This section traces a search for the biaxial strain in the (100) plane at which the mean nearest-neighbour distance of Ga3In5Sb5P3 (Pm) equals 2.5882 Å, within 0.0020 Å, based on PBEsol calculations performed in VASP 6.6.1. No settings other than -1.2, 0, +1.2 and +2.4 % were considered in the runs.

At 0 %, the initial run returns 2.5637 Å. The current value is too low, and the physics offers a clear guide here: stretching a crystal usually moves its atoms apart. Following this, the search turns to +2.4 %, where the value is 2.5875 Å. That result is close enough to the target, so no further runs are needed. In total the search took two runs.